This section determines, by calculation with r2SCAN in GPAW 26.7.0, the pressure that gives Cs2CdSeSO6 (R3m) a band gap of 4.08 eV to within 0.02 eV. At settings other than 0, 1.5, 3 and 4.5 GPa, no runs could be done.

The first run, at 0 GPa, gives 3.78 eV.

The value from the first run is too low, and that run used the extreme setting. Accordingly, the search continues on the one remaining side with 3 GPa, which gives 4.07 eV.

Since this value satisfies the tolerance, the search terminates after two runs.